This search covers 11 crystals of space group C2. The goal is a minimum direct gap of 2.311 eV, within 0.200 eV. Each candidate is calculated in turn with PBE0@PBE in GPAW. The structures used here come from an earlier relaxation with PBE.

The table below gives the known mean atomic mass of every candidate.

```
candidate,mean atomic mass (u)
LiAlAs2O7,27
K2Hg3Ge2S8,72
Na2AlInSi4O12,25
Pb6Te3Se2S,151
GaAlAs2,62
Mg2SiSnAs4,62
Ge2CO6,28
Ca2WMoO8,41
Mg2Te3C2O3,50
Sn2CO6,38
Si2CO6,18
```

Candidates are chosen with one trend in mind. In earlier results for crystals of space group C2, those with a higher mean atomic mass mostly show a smaller minimum direct gap. The search starts with LiAlAs2O7. The result is 5.814 eV. The result is above the target. The next candidate should have a higher mean atomic mass. That is GaAlAs2, at 62 u, which gives 2.248 eV. This matches the target of 2.311 eV within the tolerance. The search ends with this crystal.